## Picking one crystal from films with (10-10) faces that contain antimony by its minimum direct gap

Goal: find which of 8 films with (10-10) faces that contain antimony has a minimum direct gap of 0.581 eV, within 0.008 eV. The minimum direct gap is calculated for one candidate at a time with PBEsol in GPAW. Known mean nearest-neighbour distance of the candidates, taken from earlier calculations:

| candidate | crystal structure | film | mean nearest-neighbour distance (Å) |
|---|---|---|---|
| Ga6SbAs5(10-10) | P31m | 12.1 Å | 2.459 |
| In3Sb2P(10-10) | – | 12 Å, P at the surface | 2.670 |
| InSb(10-10) | – | 12 Å, Sb at the surface | 2.792 |
| In3BiSb2(10-10) | – | 12 Å, Bi at the surface | 2.817 |
| K2Sn2SbAs(10-10) | – | 7 Å, Sb at the surface | 2.909 |
| Ga3Sb2As(10-10) | – | 11 Å, As at the surface | 2.541 |
| In3Sb2As(10-10) | – | 12 Å, As at the surface | 2.714 |
| GaSb(10-10) | wurtzite | 14.9 Å | 2.624 |

Among films with (10-10) faces that contain antimony, a larger mean nearest-neighbour distance has mostly gone with a smaller minimum direct gap in earlier results, so that guides which candidate to try.

Starting with Ga3Sb2As(10-10): 0.600 eV. The value lies above the target. A larger mean nearest-neighbour distance is called for, and GaSb(10-10), at 2.624 Å, gives 0.585 eV. This is the crystal sought, and the search ends.